This memo describes a search among 12 crystals that contain hafnium for a crystal whose band gap is 3.1 eV, within 0.2 eV. Each candidate is calculated in turn with PBEsol in CP2K. All calculations used structures that had been relaxed beforehand with r2SCAN. The table below lists the mean atomic mass of each candidate, which is already known.

```
candidate,structure,mean atomic mass (u)
Zr3HfO8,Pmmm,48
ZrHfSi2O8,Amm2,38
Hf2TiMoN2,Amm2,88
HfMo2SiC4,P3m1,56
HfWSiC,R3m,101
KHf2AsO6,Amm2,57
BaHf2SnO6,Pmm2,71
Zr2HfN3,Immm,67
Hf3Ge2,P4/mbm,136
HfTi2Pb3O9,Cmmm,69
ZrHfO4,I4_1/a,56
Hf2SiGeO8,I-4,49
```

Since earlier results for crystals that contain hafnium mostly pair a higher mean atomic mass with a smaller band gap, the mean atomic mass of each candidate serves as a guide to its band gap.

The first candidate is HfTi2Pb3O9, and its band gap comes out at 1.9 eV.

This is too low, so the next candidate has a lower mean atomic mass: Hf2SiGeO8, whose mean atomic mass is 49 u. It gives 4.5 eV.

A linear estimate puts the target at a mean atomic mass of about 60 u. Of the remaining crystals, KHf2AsO6 comes closest with 57 u, and its calculation gives 3.2 eV.

With this result, the search for a crystal near 3.1 eV is complete.